Candidates for a given band gap among films that contain gallium

It is to be found which of 12 films that contain gallium reaches a band gap of 0.910 eV to within 0.100 eV. For this, r2SCAN calculations in VASP are run on one candidate at a time. Earlier calculations provide the mean nearest-neighbour distance of every candidate, as shown below.

```json
[
  {"candidate": "GaIn3Sb2As2(010)", "crystal structure": "Cm", "film": "11.0 Å", "mean nearest-neighbour distance (Å)": 2.596},
  {"candidate": "GaSb(100)", "crystal structure": "I-4m2", "film": "8.2 Å", "mean nearest-neighbour distance (Å)": 2.798},
  {"candidate": "Ga3AlAs4(11-20)", "crystal structure": "P3m1", "film": "4.0 Å", "mean nearest-neighbour distance (Å)": 2.389},
  {"candidate": "ScAl2GaO6(10-10)", "crystal structure": "P-3m1", "film": "8.2 Å", "mean nearest-neighbour distance (Å)": 1.857},
  {"candidate": "AlGaS3(001)", "crystal structure": "C2/m", "film": "20.3 Å", "mean nearest-neighbour distance (Å)": 2.270},
  {"candidate": "AlGa2As2P(010)", "crystal structure": "Cm", "film": "5.9 Å", "mean nearest-neighbour distance (Å)": 2.378},
  {"candidate": "GaB2As3(100)", "crystal structure": "Imm2", "film": "5.4 Å", "mean nearest-neighbour distance (Å)": 2.119},
  {"candidate": "AlGaNi2(110)", "crystal structure": "Heusler", "film": "8.1 Å", "mean nearest-neighbour distance (Å)": 2.433},
  {"candidate": "MgGaAu2(10-10)", "crystal structure": "P6_3/mmc", "film": "7.6 Å", "mean nearest-neighbour distance (Å)": 2.645},
  {"candidate": "Ga3In2SbAs4(100)", "crystal structure": "I-4m2", "film": "8.4 Å", "mean nearest-neighbour distance (Å)": 2.520},
  {"candidate": "Al3Ga2P5(010)", "crystal structure": "Cm", "film": "3.9 Å", "mean nearest-neighbour distance (Å)": 2.277},
  {"candidate": "GaAs(001)", "crystal structure": "Pa-3", "film": "10.4 Å", "mean nearest-neighbour distance (Å)": 2.398}
]
```

Among films that contain gallium, a larger mean nearest-neighbour distance has mostly been found together with a smaller band gap in earlier results. The choice of the next candidate is guided by this.

1. A first calculation was made for GaIn3Sb2As2(010), giving 0.769 eV.
2. The value is too low. The search moves to a smaller mean nearest-neighbour distance. For Ga3In2SbAs4(100), with 2.520 Å, the result is 0.825 eV.

With this result, the crystal sought is identified, and the search is stopped.